We look for the biaxial strain in its plane at which the minimum direct gap of Ga2SeS (single layer) reaches 1.4 eV, within 0.1 eV, using vdW-DF-cx in VASP. All crystal structures used here come from an earlier relaxation with PBE. Runs can only be done at 0, +1, +2 and +4 %.

First, at +2 %: 1.7 eV. This lies above the target. A second run at +4 % sets the direction and gives 1.4 eV. That is close enough to the target of 1.4 eV, and the search stops here.